### Crystals of 5 elements: locating a crystal with a prescribed band gap

Among 12 crystals of 5 elements, the aim was to find one with a band gap of 0.705 eV within 0.080 eV. The band gap was calculated for one candidate at a time with PBEsol in Quantum ESPRESSO 7.5. The table below lists the mean atomic mass, known in advance for each candidate.

| candidate | mean atomic mass (u) |
|---|---|
| TaNb2SbC2S2 (Pmn2_1) | 72 |
| Ti2TaVSi6Ge2 (C2) | 53 |
| Y2Ti4AgAuO12 (Pm) | 43 |
| Al2Ga2SbAs2P (Fmm2) | 62 |
| Al2In3BSb3P3 (P31m) | 72 |
| BaSrHfTiO6 (P4mm) | 55 |
| CrP4H12ICl2 (C2/m) | 19 |
| Ti2Al2Cu2PtIr (P-4m2) | 83 |
| CsRbGeI5Br (Imm2) | 112 |
| KCd2BO3F2 (R32) | 40 |
| MgCdCu4Si2Se8 (Pm) | 67 |
| AlGa7SbAs5P2 (Pm) | 67 |

Earlier results for crystals of 5 elements showed that those with a higher mean atomic mass mostly had a smaller band gap. This guided the choice of candidates.

For Ti2Al2Cu2PtIr, the first crystal calculated, the result was 0.000 eV. The value was below the target. A crystal with a lower mean atomic mass, Al2Ga2SbAs2P at 62 u, was calculated next and yielded 0.743 eV. This value agreed with the target of 0.705 eV within the tolerance, and the crystal was taken as the one sought.